Using PBE in VASP 6.6.1, we will calculate the volume per atom of 10 crystals of two elements one by one until we find one at 14.00 Å³, allowing a deviation of 0.30 Å³.

We already know the mean atomic mass of all candidates. It is listed below.

| candidate | structure | mean atomic mass (u) |
|---|---|---|
| W6C | Im-3m | 159.29 |
| Ca3O | P4/mmm | 34.06 |
| Si4S | I4/mmm | 28.88 |
| GaAs3 | P6_3/mmc | 73.62 |
| ScSi3 | Pm-3n | 32.30 |
| Y2C5 | F-43m | 33.98 |
| GdN | zinc blende | 85.63 |
| As2O | rutile | 55.28 |
| P3N2 | P-62m | 24.19 |
| Be7B | P-43m | 9.24 |

Among crystals of two elements, those with a higher mean atomic mass have mostly shown a larger volume per atom in earlier results. That rule guides the choice here.

First on the list is Y2C5, which gives a volume per atom of 14.45 Å³.

The value lies above the target. A crystal with a lower mean atomic mass is therefore next: ScSi3, whose mean atomic mass is 32.30 u. It gives 16.27 Å³.

The result for ScSi3 moved away from the target, against the rule of thumb. So mean atomic mass is not all that counts, and the search continues. Because the result is too high, we choose Be7B, whose mean atomic mass of 9.24 u is lower. Its result is 14.10 Å³.

This is the crystal we were looking for, so the search is finished.